There are 11 crystals that contain tantalum to choose from. The aim is a mean nearest-neighbour distance of 2.7082 Å, within 0.0200 Å. Candidates are calculated one after the other with vdW-DF-cx in SIESTA.

Below, the candidates appear with their known mean atomic mass.

| candidate | structure | mean atomic mass (u) |
|---|---|---|
| TaVS5 | Amm2 | 56.03 |
| TaNbN2 | P4/mmm | 75.47 |
| HfTaMoC3 | C2/c | 81.90 |
| La2ScTa | Pmm2 | 125.93 |
| TaS2 | R-3m | 81.69 |
| TaCu3S4 | P-43m | 62.48 |
| Ti3TaSi4 | Pm | 54.61 |
| TaAgS3 | R3c | 77.00 |
| TaRh3 | Cu3Au type | 122.42 |
| TaGe2 | P6_222 | 108.74 |
| ZrTa6 | R-3 | 168.13 |

The choice is guided by a trend. For crystals that contain tantalum, those with a higher mean atomic mass mostly show a larger mean nearest-neighbour distance.

The search starts with TaS2, which gives 2.4691 Å.

This is too low. The next candidate should have a higher mean atomic mass. We take TaGe2, with a mean atomic mass of 108.74 u. It gives 2.6764 Å.

The last two results define a straight line. It reaches the target at a mean atomic mass of about 112.89 u. Among those left, TaRh3 is closest, at 122.42 u, and gives 2.7296 Å.

The search ends here without a match. The results so far, together with the rule that guided the search, place the wanted crystal at a mean atomic mass between 108.74 u and 122.42 u. None of the untried candidates lies in that range. The closest result was that of TaRh3, at 2.7296 Å.